For GaN (wurtzite), the strain along [11-20] under uniaxial stress that brings the mean nearest-neighbour distance to 1.9299 Å within 0.0005 Å was sought through calculations with LDA in SIESTA. Calculations can be performed only at the following settings: -1.2, 0, +1.2 and +2.4 %.

A first run was made at 0 % and gave 1.9360 Å. Because stretching a crystal usually moves its atoms apart, a value that is too high indicates on which side the next setting should lie. Accordingly, −1.2 % was tried, with a result of 1.9298 Å. As this falls within the tolerance, no further settings were examined.